Elastic constant C12 across a set of crystals that contain nickel

Among 13 crystals that contain nickel, a crystal with an elastic constant C12 within 3.00 GPa of 94.68 GPa is sought. Each candidate is calculated in turn with PBEsol, using CP2K 2026.2.

Earlier calculations give the volume per atom for every candidate, as shown in the following table.

```
candidate              volume per atom (Å³)
LuNiSb (half-Heusler)                  20.0
NiSn (CsCl type)                       16.6
TiNiSi2 (P4/mmm)                       12.5
Ni2AuSn (Heusler)                      14.6
InNi4Ge3 (Im-3m)                       13.5
Ni2SeS (P3m1)                          16.8
VNiAs (half-Heusler)                   14.4
ZnNi3C (Pm-3m)                         10.4
Al2NiRu (P4/mmm)                       12.7
TiNiGe (half-Heusler)                  14.8
NiRuSi4 (P4/mmm)                       14.0
FeNiSi4 (P4/mmm)                       12.9
Ni2AgSn (Heusler)                      14.5
```

Earlier results for crystals that contain nickel show that those with a larger volume per atom mostly have a lower elastic constant C12. This trend guides the choice of candidates.

A first calculation for TiNiGe gives 105.95 GPa. The result exceeds the target. The next candidate therefore has a larger volume per atom: NiSn (16.6 Å³), which gives 96.16 GPa. This crystal meets the target of 94.68 GPa within the tolerance, and the search stops.